### Matching a required effective electron mass within a set of crystals of three elements

Which of 12 crystals of three elements has an effective electron mass of 0.105 mₑ, within 0.010 mₑ? This was determined by calculating the effective electron mass of one candidate at a time in Quantum ESPRESSO 7.5 with PBE+D3. All structures were relaxed with PBEsol before these calculations were carried out.

From earlier calculations, minimum direct gap is available for every candidate and is given in the table below.

```json
[
  {"candidate": "AlInP2", "structure": "R3m", "minimum direct gap (eV)": 1.605},
  {"candidate": "Li5SbO5", "structure": "C2/m", "minimum direct gap (eV)": 3.464},
  {"candidate": "Zn6Te5Se", "structure": "Cm", "minimum direct gap (eV)": 1.153},
  {"candidate": "Li5AsO", "structure": "F-43m", "minimum direct gap (eV)": 0.473},
  {"candidate": "Mg2SnO4", "structure": "spinel", "minimum direct gap (eV)": 2.113},
  {"candidate": "KNa2Cl3", "structure": "Immm", "minimum direct gap (eV)": 5.044},
  {"candidate": "InAlN2", "structure": "Cm", "minimum direct gap (eV)": 1.136},
  {"candidate": "AlInO3", "structure": "R3m", "minimum direct gap (eV)": 2.493},
  {"candidate": "Li5PO", "structure": "F-43m", "minimum direct gap (eV)": 0.744},
  {"candidate": "LaTeF", "structure": "P4/nmm", "minimum direct gap (eV)": 0.488},
  {"candidate": "Cd6Te5Se", "structure": "Cm", "minimum direct gap (eV)": 0.624},
  {"candidate": "Cd5SeS4", "structure": "R3m", "minimum direct gap (eV)": 0.747}
]
```

For crystals of three elements, earlier results show that a larger minimum direct gap mostly goes with a larger effective electron mass. This was used to guide the choice.

1. Starting with AlInO3, a value of 0.270 mₑ is found.
2. This is too high, so a crystal with a smaller minimum direct gap is taken next: InAlN2, with a minimum direct gap of 1.136 eV. It gives 0.163 mₑ.
3. To bring the result down, Cd6Te5Se was tried, having a smaller minimum direct gap of 0.624 eV. It gives 0.060 mₑ.
4. From a straight line through the two most recent results, a minimum direct gap of about 0.848 eV is expected to meet the target. Cd5SeS4, with 0.747 eV, is nearest among those left and yields 0.105 mₑ.

This crystal is thus the one that was sought, found after four runs.